# Matching a chosen minimum direct gap within crystals that contain titanium

Which of these 9 crystals that contain titanium comes to a minimum direct gap of 2.935 eV within 0.080 eV? Candidates are taken one at a time, with RPBE calculations in GPAW. The geometries used here come from an earlier relaxation with PBE. The mean atomic mass of every candidate is already known and is listed below.

```
candidate   structure  mean atomic mass (u)
HfTiInCuO6         R3                  50.1
Ba2ZrTiO6        P4mm                  51.0
TiSi2SnO8          P3                  29.2
TiSnPb2O6        Amm2                  67.7
ZrTiO4         Pmc2_1                  33.8
Ba2TiSnO6       Fm-3m                  53.7
HfTiO4           P2/c                  48.4
Mg2HfTiO6        Pmm2                  37.1
Zr2HfTiS8        C2/m                  55.4
```

Among crystals that contain titanium, a higher mean atomic mass has mostly gone with a smaller minimum direct gap in earlier results. The search uses this as a guide.

The first candidate is Mg2HfTiO6, and its minimum direct gap comes out as 3.084 eV.

Since that is too high, HfTiO4 is run next for its higher mean atomic mass (48.4 u). It gives 2.944 eV.

This crystal is the one sought, and the search ends.